At which biaxial strain in the (0001) plane does the minimum direct gap of ZnS (P6_3mc) come to 3.498 eV, within 0.009 eV? Calculations with r2SCANh in VASP 6.6.1 give the answer. Before these calculations, all structures had been relaxed with PBEsol. Results can be looked up for the settings -0.75, 0, +0.75 and +1.5 %, but not for any intermediate setting.

A first calculation at 0 % yields 3.527 eV. Too high. Since one point says nothing about the direction, we make a second run at +1.5 %, which gives 3.390 eV.

The target is now bracketed by 0 % and +1.5 %. We continue at +0.75 %, between these two, which gives 3.481 eV. The closest result is 3.481 eV, obtained with +0.75 %. That setting and its neighbour form the pair 0 % and +0.75 %, whose results bracket 3.498 eV without either falling within the tolerance. A straight line between them meets the target at approximately +0.47 %.